What we set out to find was the pressure that brought the band gap of MgGeO2 (Amm2) to 0.745 eV within 0.010 eV, using PBEsol calculations in VASP. Only the settings 0, 5, 10 and 15 GPa are admissible for the calculations.

To begin with we ran at 0 GPa, and the result was 0.962 eV. That first run, at the outermost setting, gave a value that was too high. Nothing lay past it, so we went the other way to 5 GPa, and the result was 0.860 eV. We drew a straight line through the last two points, which hit the target near 10.6 GPa. We ran at 10 GPa, the closest setting we had, and got 0.793 eV. Going by a straight line through the two latest results, the target sat at roughly 13.6 GPa. The closest setting on offer was 15 GPa, which came out at 0.740 eV. That fell inside the tolerance, and we were done after four runs.